Electron affinity across sheets that contain selenium: looking for a match to the target

Which of 8 sheets that contain selenium has an electron affinity of 4.79 eV, within 0.05 eV? The electron affinity was calculated with HSE06+D3 in VASP, one candidate at a time. The table lists the band gap of the candidates, as obtained in earlier calculations.

| candidate | form | band gap (eV) |
|---|---|---|
| Sb2Te2Se | 2 layers | 0.7 |
| HfSe2 | single layer | 1.3 |
| In2TeSe | 2 layers | 1.5 |
| Hf2TiSe4S2 | 2 layers | 0.9 |
| Mg2Al2Se5 | single layer | 2.3 |
| BiSe2 | 2 layers | 1.6 |
| MgPSe3 | single layer | 3.1 |
| Ga2Se5 | single layer | 2.3 |

Earlier data on sheets that contain selenium point the way here. Those with a larger band gap mostly show a smaller electron affinity. Starting with In2TeSe, the calculated electron affinity is 4.40 eV. The result lies below the target. We therefore moved to a smaller band gap and tried Hf2TiSe4S2 (0.9 eV), which gives 5.13 eV. A straight-line estimate through the last two results lands at a band gap of about 1.2 eV. Since HfSe2, at 1.3 eV, is closest among the rest, it was run next and gave 4.80 eV. That matches the target of 4.79 eV, and the search ends with this crystal.